## Finding the biaxial strain in the (0001) plane that gives FeNi2TeO6 (R3) a wanted mean nearest-neighbour distance

Using PBE in VASP, the mean nearest-neighbour distance of FeNi2TeO6 (R3) is calculated at several values of the biaxial strain in the (0001) plane until it comes to 2.037 Å, within 0.002 Å. The available settings are -2, -1, 0, +1 and +2 %. Runs at other values are not possible.

Starting at 0 %, the value comes out as 2.013 Å. So far the result is too low. From physics we know that stretching a crystal usually moves its atoms apart. Following that, the next run is at +2 %, which gives 2.038 Å. The result falls within the tolerance. No further runs are needed. If the runs are interpolated, the value 2.037 Å is reached at roughly +1.92 %.